Crystals of space group Cm and the search for a wanted minimum direct gap

We look among 13 crystals of space group Cm for one whose minimum direct gap equals 0.6 eV to within 0.1 eV. Each candidate in turn receives a PBE calculation in CP2K. All structures enter these calculations after a prior relaxation with PBEsol. Before any calculation, we have the mean atomic mass of every candidate, as follows.

```
candidate    mean atomic mass (u)
ScAl2InO6                    31.0
Bi2Sb2Te5Se                 137.8
SiGeN2O                      28.9
AlInBN3                      32.4
TiSiC2                       25.0
Si4Ge5Sn                     59.4
YScInN3                      48.5
ZnGe2SnN4                    48.2
GaIn2P3                      65.4
YScGaN3                      40.9
Al7As3P4                     38.4
YScAlN3                      33.8
ZrSn3Se2S6                   66.5
```

The choice of the next candidate follows a trend seen in earlier results for crystals of space group Cm: a higher mean atomic mass mostly comes with a smaller minimum direct gap.

A first calculation, for YScInN3, returns 1.0 eV. Too high a value calls for a higher mean atomic mass. With 59.4 u, Si4Ge5Sn fits, and its calculation yields 0.6 eV. Here the result agrees with the target of 0.6 eV, which identifies this crystal as the one sought.